### Screening crystals of space group P3m1 for a given density

This section looks for a density of 6.61 g/cm³, within 0.20 g/cm³, among 13 crystals of space group P3m1. We compute the density of each candidate separately, with revTPSS in VASP. For all candidates, the mean atomic mass is known in advance. It is given below.

```
candidate   mean atomic mass (u)
MnCdTeSe                      93
AlGa2Sb2As                    81
Ge7Sn                         78
HfW2CN2                       98
Al2CS                         25
ScAlN2                        25
Hg2SeS                       128
GeSnSeS                       76
TaNbSi2C4                     47
B2PN                          17
LuYO3                         62
AlInP2                        51
GaInN2                        53
```

The choice follows a trend seen in earlier results for crystals of space group P3m1. Those with a higher mean atomic mass mostly have a higher density. The search begins with TaNbSi2C4, which gives a density of 6.40 g/cm³. Since the result is too low, AlInP2 comes next. Its mean atomic mass of 51 u is higher. The calculation gives 3.67 g/cm³. The result for AlInP2 moved away from the target. This goes against the rule of thumb. So the mean atomic mass is not all that counts. The search goes on. Since the result is too low, Ge7Sn comes next. Its mean atomic mass of 78 u is higher. The calculation gives 5.29 g/cm³. The last two results define a straight line. It meets the target at a mean atomic mass of about 100 u. HfW2CN2, at 98 u, is nearest among those left. It yields 15.10 g/cm³. A linear estimate from the last two results points to a mean atomic mass near 81 u. The closest remaining candidate is AlGa2Sb2As (81 u). Its result is 4.99 g/cm³. Too low. The next candidate should have a higher mean atomic mass. MnCdTeSe, at 93 u, gives 6.56 g/cm³. This meets the target of 6.61 g/cm³, so the search ends here.